**Finding a crystal with a target ionisation energy among films that contain selenium**

The question is which of 13 films that contain selenium has an ionisation energy of 5.82 eV, within 0.05 eV. The ionisation energy is calculated for one candidate at a time with PBEsol in GPAW.

For each candidate we already have the mean nearest-neighbour distance from earlier calculations:

```
candidate,crystal structure,film,mean nearest-neighbour distance (Å)
Hg2TeSe(11-20),R3m,6.7 Å,2.660
TlBiTeSe(11-20),R3m,6.6 Å,2.829
Hg2SeS(11-20),P3m1,8.5 Å,2.525
InTlSe2(101),I4/mcm,10.4 Å,2.692
CdSe(110),zinc blende,10.8 Å,2.592
GeSe(11-20),R3m,21.5 Å,2.585
InCuSe2(110),I-42d,8.2 Å,2.406
Zn2SeS(11-20),R3m,5.8 Å,2.302
Mg2PbSe3(001),–,"9 Å, Mg at the surface",2.836
CsHgSe(001),–,"7 Å, Cs at the surface",2.961
Pb3Se2S(11-20),P-3m1,8.5 Å,2.784
BaSeS3(100),P2_1/m,10.9 Å,2.395
GaCuSe2(110),I-42d,5.9 Å,2.366
```

For films that contain selenium, earlier results show that those with a larger mean nearest-neighbour distance mostly have a lower ionisation energy. That helps decide which candidate to try next.

Starting with BaSeS3(100), the calculated ionisation energy is 4.83 eV.

The value is below the target. A crystal with a smaller mean nearest-neighbour distance is needed, so I took Zn2SeS(11-20) (mean nearest-neighbour distance of 2.302 Å), and it gives 5.82 eV.

So this is the one, and the search ends after two runs.